## Matching a wanted maximum gap near the Fermi level within a set of nitrogen-doped crystals

Using the unnamed code with r2SCAN+D3(BJ)-ATM, we calculate the maximum gap near the Fermi level of 13 nitrogen-doped crystals one at a time, until one reaches 4.0 eV within 0.1 eV.

For reference, we list the distance to the site's neighbours of each candidate. These values come from earlier calculations.

```
candidate   crystal structure                                                              defect  mean distance to neighbours (Å)
InGaZnO4                  R3m                                           N-doped, cell of 28 atoms                             2.13
LiNbO2               P6_3/mmc                                           N-doped, cell of 32 atoms                             2.09
MgO                    I4/mmm  N-doped, +0.8% biaxial strain in the (001) plane, cell of 54 atoms                             2.14
KNbO3                    Amm2                                           N-doped, cell of 40 atoms                             2.04
MgSb2O6              P4_2/mnm                                           N-doped, cell of 36 atoms                             2.06
In4SeS3                    Pm                                           N-doped, cell of 32 atoms                             2.12
Al2Ga2As3P              P-4m2                                           N-doped, cell of 32 atoms                             2.01
Ba2LaSbO6                 R-3                                           N-doped, cell of 40 atoms                             2.04
SnO2                 P4_2/mnm                                           N-doped, cell of 48 atoms                             2.11
ThO2                   I4/mmm    N-doped, −2% biaxial strain in the (001) plane, cell of 24 atoms                             2.41
SrTiO3       cubic perovskite                                           N-doped, cell of 40 atoms                             1.97
ZnO                  wurtzite                                           N-doped, cell of 36 atoms                             1.93
Ba2LaRuO6                 P-1                                           N-doped, cell of 40 atoms                             1.67
```

Earlier results for nitrogen-doped crystals show that those with a larger distance to the site's neighbours mostly have a larger maximum gap near the Fermi level. We use this to guide the choice of candidates.

For N-doped ZnO, the first crystal we calculate, the maximum gap near the Fermi level is 1.0 eV. This is too low, so we turn to a crystal with a larger distance to the site's neighbours: N-doped ThO2, whose distance to the site's neighbours is 2.41 Å. It gives 4.0 eV. This crystal is the one we were looking for, so the search ends here.